Crystals that contain gallium: selection by band gap

This report covers a search among 10 crystals that contain gallium for a band gap of 3.4 eV within 0.2 eV. Each candidate is calculated separately with PBEsol in Quantum ESPRESSO. Table of formation energies for all candidates, taken from earlier calculations:

| candidate | structure | formation energy (eV/atom) |
|---|---|---|
| GaCuW2O8 | C2/c | −1.888 |
| GaInSn2O6 | R3 | −1.534 |
| Ga5InAs2P4 | P1 | −0.330 |
| GaIn6BN8 | P-42m | −0.111 |
| AlGa4As4P | R3m | −0.349 |
| Ba3TaGa3Si2O14 | P321 | −2.730 |
| YGaO3 | R3c | −2.777 |
| VGaO4 | P2/c | −2.164 |
| GaIn6As7 | R3m | −0.201 |
| Ga4In2Sb3N3 | Cm | 0.035 |

The choice of candidates follows a trend seen earlier for crystals that contain gallium. Where the formation energy is higher, the band gap is mostly smaller.

The first candidate is GaIn6BN8. Its band gap comes out as 0.0 eV. Since the result is below target, Ba3TaGa3Si2O14 is chosen for its lower formation energy of −2.730 eV/atom. It gives 3.9 eV. Linear estimate from the last two points: formation energy about −2.394 eV/atom. The closest remaining candidate is VGaO4, at −2.164 eV/atom, which yields 1.5 eV. Result of three runs: the target of 3.4 eV was not reached. According to the data collected and the rule used to choose candidates, the wanted crystal should have its formation energy between −2.730 eV/atom and −2.164 eV/atom. No untried candidate lies in that interval. The nearest value was 3.9 eV, for Ba3TaGa3Si2O14.